**Pressure required for a target lattice parameter c in HfTiS4 (P-4m2)**

Target: a lattice parameter c of 6.0662 Å for HfTiS4 (P-4m2), within 0.0200 Å. Parameter: pressure. Method: PET-MAD-S 1.6 in UPET 0.3.1. Only the settings 0, 4, 8, 12 and 16 GPa can be run.

A first calculation at 0 GPa yields 6.4675 Å. Pressure usually shortens the lattice parameters, and the value so far is too high. The next run accordingly uses 4 GPa and yields 6.3054 Å. Continuing in the same direction, a run at 8 GPa gives 6.1734 Å. A straight line through the last two points meets the target at about 11.2 GPa, so the next run is at 12 GPa, the nearest available setting. It gives 6.0707 Å. The result is within the tolerance, so no further runs are needed. Total: four runs.